The aim is to identify, among 12 crystals that contain fluorine, one whose static permittivity equals 8.7 within 0.3. Each candidate is calculated separately in the unnamed plane-wave code using PBEsol.

For each candidate, the band gap is available from earlier work and appears in the table below.

```
candidate  structure  band gap (eV)
SrF2           P-62m           6.82
Cs5RbF6        P-3m1           5.41
LaH2F         P6/mmm           2.30
Ba2CuO2F        R-3m           2.24
La2YH6F3        R-3m           2.11
SrZnF4        Cmc2_1           4.36
CaF2          P4/mmm           5.04
BaTiF6          R-3m           4.54
CaZrF6         Fm-3m           7.01
Sc2InF9         Cmmm           5.68
CsRbF2        P4/mmm           5.17
Ca4ClF7           Pm           5.88
```

In earlier results for crystals that contain fluorine, those with a larger band gap have, for the most part, a lower static permittivity. The selection of candidates takes this into account. Calculated first, BaTiF6 gives a static permittivity of 13.0. Too high, so CaZrF6 is tried next, with a larger band gap of 7.01 eV. Its result is 5.8. A straight line through the last two results puts the target at a band gap of about 6.02 eV. Among the remaining candidates, Ca4ClF7 comes nearest, with 5.88 eV, and it gives 8.8. The deviation from the target is within the tolerance, which identifies this crystal as the one sought.